Which biaxial strain in the (010) plane brings the density of LaTi3Si4 (Pm) to 4.604 g/cm³? We accept anything within 0.010 g/cm³. To find out, we run r2SCAN in VASP. There are runs at -3.6, -2.4, -1.2 and 0 %. Those are the only settings we can use.

Start with -3.6 %. The value comes out at 4.819 g/cm³.

The value came out too high. What we know is that stretching a crystal usually lowers its density. So -1.2 % is the sensible next step. It gives 4.676 g/cm³.

A linear estimate from the last two points puts the target near 0.0 %. We run at 0 %, the closest available setting. That gives 4.597 g/cm³.

That result falls inside the tolerance. The search ends here, with three runs in total.